# Finding the right strain along [001] under uniaxial stress for a target density of Zr4HfN5 (I4/m)

Using PBEsol in VASP 6.6.1, we search for the strain along [001] under uniaxial stress that gives Zr4HfN5 (I4/m) a density of 8.757 g/cm³, within a tolerance of 0.005 g/cm³. Only the settings -1.5, -1, -0.5 and 0 % can actually be computed here.

A first run at 0 % comes out at 8.698 g/cm³.

The current value is too low. From physics, stretching a crystal usually lowers its density, so the search moves on to −1 %. The result is 8.760 g/cm³.

That meets the target, so we stop after two runs.